Calculations with PBEsol in VASP are used to search 11 crystals of space group Fm-3m for a linear thermal expansion coefficient at 300 K of 26.64 ×10⁻⁶/K, within 0.40 ×10⁻⁶/K. One candidate is calculated at a time.

For each candidate, the shear modulus is already known from previous calculations and is listed below.

| candidate | shear modulus (GPa) |
|---|---|
| NbW3 | 130 |
| Cu6AuPd | 65 |
| Sr2FeH6 | 35 |
| TaW3 | 132 |
| Rb2NaRhF6 | 25 |
| KW3 | 56 |
| Ta3Au | 58 |
| Ta3W | 76 |
| ZnPt6Sn | 79 |
| VW3 | 129 |
| Cr3Mo | 123 |

Among crystals of space group Fm-3m, a higher shear modulus has in earlier results mostly gone with a smaller linear thermal expansion coefficient at 300 K. The choice of candidates is guided accordingly.

A first calculation, for Sr2FeH6, gives 14.45 ×10⁻⁶/K. To raise the result, the next crystal has a lower shear modulus: Rb2NaRhF6, at 25 GPa. Its calculation gives 26.57 ×10⁻⁶/K. This crystal matches the target of 26.64 ×10⁻⁶/K within the tolerance. The search ends after two runs.